Dependence of the Fermi velocity of AlRu (CsCl type) on pressure

We searched for the pressure at which the Fermi velocity of AlRu (CsCl type) equals 5.82 ×10⁵ m/s to within 0.02 ×10⁵ m/s. All runs used MS2 as implemented in VASP 6.6.1. The calculations are limited to 0, 3, 6 and 12 GPa.

The first run, at 12 GPa, gave 5.97 ×10⁵ m/s. Starting at the limit of the range, the first run gave too high a value. The remaining settings all lie on one side of it. Of these, 6 GPa comes next. Its run gives 5.81 ×10⁵ m/s. This meets the tolerance. In total, the search required two runs.